We ask at which shear strain between [110] and [001] the mean nearest-neighbour distance of GaAs (zinc blende) reaches 2.4488 Å within 0.0010 Å, and answer this with PBEsol calculations in GPAW. We compute this quantity only at 0, +1.5, +3 and +4.5 %.

The search begins at 0 %, which yields 2.4637 Å. The search starts at one end of the range, where the value turns out too high. The remaining settings all lie on one side, and the run with +1.5 % returns 2.4563 Å. From a linear estimate, the target lies at about +3.0 %. The nearest setting we can use is +3 %, and it yields 2.4492 Å. With this value inside the tolerance around the target of 2.4488 Å, the search concludes.